I wanted to know at which share of S replaced by O the density of Zn2AlAgS4 (I-42m) reaches 4.5 g/cm³, within 0.1 g/cm³. I answered this with calculations using r2SCAN+D4 in the unnamed code. My runs can be set up at 0, 25, 50, 75 and 100 % and nowhere else.

At 50 %, the first run gives 4.8 g/cm³. Since the result is too high and one run cannot show the direction, I ran a second calculation at 0 %. The result is 4.1 g/cm³. Drawing a straight line through the last two points puts the target at about 29 %. At 25 %, the closest available setting, the result is 4.4 g/cm³. The result meets the target of 4.5 g/cm³ within the tolerance, so the search ends after three runs.